## Finding the pressure that gives H4C9N2O (C2/m) a chosen lattice parameter c

This search looks for the pressure that gives H4C9N2O (C2/m) a lattice parameter c of 3.650 Å. The tolerance is 0.020 Å. Each run uses HSE06+D3(BJ) in the unnamed code. Settings are fixed in advance. They are 0, 1, 2 and 4 GPa, and runs are possible at these only.

The opening run uses 0 GPa. It yields 3.776 Å. The value so far is too high. It is known that pressure usually shortens the lattice parameters. The next setting is therefore 2 GPa. It gives 3.556 Å. The last two runs suggest, on a straight line, a setting of about 1.1 GPa. The nearest available one is 1 GPa. At 1 GPa, the value is 3.641 Å. That is close enough to 3.650 Å. No further runs are needed.